Screening films with (100) faces for a target ionisation energy

The target is an ionisation energy of 5.30 eV, within 0.09 eV. There are 9 films with (100) faces to choose from. Each is calculated in turn with HSE06+D3(BJ) in VASP 6.6.1. All structures come from an earlier relaxation with PBEsol.

For each candidate, earlier calculations provide the band gap. These values are given in the table.

| candidate | crystal structure | film | band gap (eV) |
|---|---|---|---|
| Ga2O3(100) | – | 12 Å, Ga at the surface | 4.046 |
| Al5As4P(100) | Imm2 | 8.0 Å | 1.883 |
| AgP2(100) | P2_1/c | 11.3 Å | 1.761 |
| KCdSb(100) | P4/nmm | 11.9 Å | 0.787 |
| GaInSb2(100) | Pmn2_1 | 4.4 Å | 1.923 |
| GaInSeS(100) | Pmn2_1 | 5.8 Å | 1.274 |
| Al2Ga3Sb5(100) | Imm2 | 8.7 Å | 1.209 |
| KZnBi(100) | P4/nmm | 4.7 Å | 0.479 |
| In3SbP2(100) | I-4m2 | 6.5 Å | 0.655 |

Among films with (100) faces, a larger band gap mostly goes with a higher ionisation energy. This follows from earlier results and guides the search.

We start with GaInSeS(100), which gives 5.89 eV.

Too high. A crystal with a smaller band gap is next. KCdSb(100) has 0.787 eV and gives 3.66 eV.

Joining the last two results by a straight line points to a band gap near 1.145 eV. Al2Ga3Sb5(100) is nearest among those left, with 1.209 eV, and gives 5.06 eV.

The search is complete, and it found nothing. Following the search rule, the wanted crystal should have a band gap from 1.209 eV to 1.274 eV. Not one of the untried candidates lies in this span. Over three runs, the closest value was 5.06 eV, for Al2Ga3Sb5(100).